# Search over biaxial strain in the (0001) plane for a given volume per atom of Si9Ge (R3m)

This part of the data set records a search for the biaxial strain in the (0001) plane that brings the volume per atom of Si9Ge (R3m) to 19.612 Å³, to within 0.030 Å³, using calculations with PET-OMAD-S in UPET 0.3.1. Runs can be carried out at -2.25, -1.5, -0.75 and 0 % and at no other settings.

The initial run is made at 0 % and gives 20.263 Å³. The result up to here was too high. Given that stretching a crystal usually gives it more volume, the appropriate next setting was -0.75 %, and it gave 20.041 Å³. Drawing a straight line through the two most recent results puts the target at about -2.20 %. The closest setting that can be used is -2.25 %, which gives 19.609 Å³. This is within the tolerance of the target, so the search ended here after three runs.